# Setting pressure for a target lattice parameter c in TiPtTe4 (P2/m)

The question is at which pressure the lattice parameter c of TiPtTe4 (P2/m) reaches 6.66 Å, within 0.01 Å. Calculations with r2SCAN+D3(BJ) in VASP 6.6.1 answer it. The permitted settings are 0, 2, 4 and 6 GPa. Runs at other settings are not possible.

At 2 GPa the result is 6.71 Å. The value so far is too high. It is known that pressure usually shortens the lattice parameters. The next setting is chosen on the side this points to. That setting is 6 GPa. It gives 6.60 Å.

The last two runs define a straight line. It meets the target at about 3.8 GPa. At 4 GPa, the nearest setting, the value is 6.66 Å. This is close enough to the target. No further runs are needed.

The following table records each run described above, from first to last.

\begin{tabular}{lr}
\hline
pressure (GPa) & c (Å) \\
\hline
2 & 6.71 \\
6 & 6.60 \\
4 & 6.66 \\
\hline
\end{tabular}